At what biaxial strain in the (0001) plane does the strain normal to the plane of Al2SbP (R3m) come to -0.529 %, within 0.050 %? I answered this with LDA calculations in CP2K. The calculations were limited to the settings -1, -0.5, +0.5 and +1 %. Any answer therefore refers to one of these values rather than to a point in between.

At +0.5 %, the first calculation gives -0.256 %.

It is known that a crystal that is stretched in a plane usually gets thinner across it. As the result up to this point was too high, this pointed towards +1 %, which gave -0.502 %. This is within the tolerance, so the search ended here.